### Screening molybdenum vacancies for a set value of defect formation energy

Goal: find which of 13 molybdenum vacancies has a defect formation energy of 6.8 eV, within 0.1 eV. Candidates are calculated one at a time with rev-vdW-DF2 in VASP 6.6.1.

Known outward shift of the neighbours of the candidates, from earlier calculations:

| candidate | crystal structure | defect | mean outward shift of neighbours (Å) |
|---|---|---|---|
| WMoS4 | P-6m2 | Mo vacancy, cell of 23 atoms | -0.01 |
| Mo4Te2SeS5 | P3m1 | Mo vacancy (site 4 of 4), cell of 35 atoms | 0.03 |
| Mo2TeS3 | P3m1 | Mo vacancy (next to 3 S and 3 Te), cell of 23 atoms | -0.06 |
| NbMo3Se8 | P-6m2 | Mo vacancy (site 1 of 2), cell of 35 atoms | 0.01 |
| Mo4SeS7 | P3m1 | Mo vacancy (site 4 of 4), cell of 35 atoms | 0.05 |
| MoTeSe | P6_3mc | Mo vacancy, cell of 23 atoms | -0.07 |
| MoSe2 | P6_3/mmc | Mo vacancy, cell of 23 atoms | -0.06 |
| Mo4Te6SeS | P3m1 | Mo vacancy (site 2 of 4), cell of 35 atoms | -0.09 |
| WMoSe2S2 | P3m1 | Mo vacancy, cell of 23 atoms | -0.03 |
| WMo3Se8 | P-6m2 | Mo vacancy (site 1 of 2), cell of 35 atoms | -0.01 |
| Mo4Se7S | P3m1 | Mo vacancy (site 4 of 4), cell of 35 atoms | 0.04 |
| MoS2 | R3m | Mo vacancy, −1% biaxial strain in the (0001) plane, cell of 35 atoms | -0.01 |
| TaMoS4 | P-6m2 | Mo vacancy, cell of 23 atoms | 0.04 |

Earlier results show that for molybdenum vacancies the outward shift of the neighbours and the defect formation energy mostly rise together: a larger outward shift of the neighbours, a higher defect formation energy. The choice follows this rule.

The Mo vacancy in Mo4Te6SeS comes first and gives 3.2 eV. This is too low, so next is a crystal with a larger outward shift of the neighbours: the Mo vacancy in Mo4Se7S, with 0.04 Å. It gives 5.5 eV. The value falls short, so we choose a larger outward shift of the neighbours. The Mo vacancy in Mo4SeS7, with 0.05 Å, gives 6.7 eV. This crystal fits the target within tolerance, so the search stops here.